Determining the strain along [11-20] under uniaxial stress that yields a target mean nearest-neighbour distance in SiC (P-6m2)

This section seeks the strain along [11-20] under uniaxial stress for which SiC (P-6m2) attains a mean nearest-neighbour distance of 1.7542 Å, allowing a deviation of 0.0010 Å. The mean nearest-neighbour distance is calculated with r2SCAN+rVV10 using VASP. Runs were possible at -3, -2, -1 and 0 % only, and the discussion below is confined to these settings.

As a starting point, the calculation at -2 % gives 1.7616 Å. At -3 %, the calculation gives 1.7542 Å. This setting was selected because the preceding value was too high and because stretching a crystal usually moves its atoms apart. With 1.7542 Å at -3 %, the target of 1.7542 Å is met, and the search ends after two runs.